The question is which of 9 crystals of space group C2/m has a Fermi velocity of 11.4 ×10⁵ m/s, within 0.3 ×10⁵ m/s. I calculated the Fermi velocity one candidate at a time with LDA in CP2K 2026.2.

For each candidate, the mean nearest-neighbour distance is known from earlier calculations and is shown below.

```json
[
  {"candidate": "NaNiO2", "mean nearest-neighbour distance (Å)": 1.98},
  {"candidate": "InAs", "mean nearest-neighbour distance (Å)": 2.96},
  {"candidate": "MnFe3", "mean nearest-neighbour distance (Å)": 2.39},
  {"candidate": "InSb", "mean nearest-neighbour distance (Å)": 3.17},
  {"candidate": "GaInSbP", "mean nearest-neighbour distance (Å)": 2.75},
  {"candidate": "Al3Ni", "mean nearest-neighbour distance (Å)": 2.53},
  {"candidate": "Se", "mean nearest-neighbour distance (Å)": 2.70},
  {"candidate": "GaInSbAs", "mean nearest-neighbour distance (Å)": 2.80},
  {"candidate": "Al3Cu", "mean nearest-neighbour distance (Å)": 2.62}
]
```

I chose the next candidate using a trend from earlier results: for crystals of space group C2/m, a larger mean nearest-neighbour distance mostly means a higher Fermi velocity.

The first run, on InAs, gives 10.8 ×10⁵ m/s. To bring the value up, InSb is chosen for its larger mean nearest-neighbour distance (3.17 Å). Result: 11.6 ×10⁵ m/s. This crystal is the one I was searching for.